# Adjustment of the minimum direct gap of AlN (rock salt) by variation of shear strain between [001] and [110]

The target is a minimum direct gap of 7.078 eV ± 0.020 eV for AlN (rock salt). The shear strain between [001] and [110] is varied, and each setting is evaluated with G0W0@PBE in ABINIT. The crystal structures used here had previously been relaxed with PBEsol. Of all conceivable settings, runs are possible only at 0, +1.2, +2.4 and +3.6 %.

The first setting tested was 0 %, giving 7.160 eV. A value that was too high was obtained with the first run, which used an extreme setting. Settings on one side only are left to be tried. +1.2 % was run next and yielded 7.067 eV. This is within the tolerance of the target, and the search was ended after two runs.